Calculations with PBE in VASP are used to find the thickness of a film with (110) faces at which the electron affinity of CdS (zinc blende) is 4.54 eV, within 0.04 eV. Within the present scheme, calculations are possible exclusively at 4.2, 8.4, 12.6 and 16.8 Å.

Starting at 8.4 Å, the calculation returns 4.35 eV. As the result is too low and its dependence on the setting is not yet known, a second run follows at 4.2 Å, which yields 3.91 eV. The value moved away from the target. Reversing direction, the run at 12.6 Å gives 4.52 eV. The target, 4.54 eV, is thus reached within the tolerance after three runs.

The following table collects all runs described above, in chronological order.

```
thickness (Å)  electron affinity (eV)
8.4                              4.35
4.2                              3.91
12.6                             4.52
```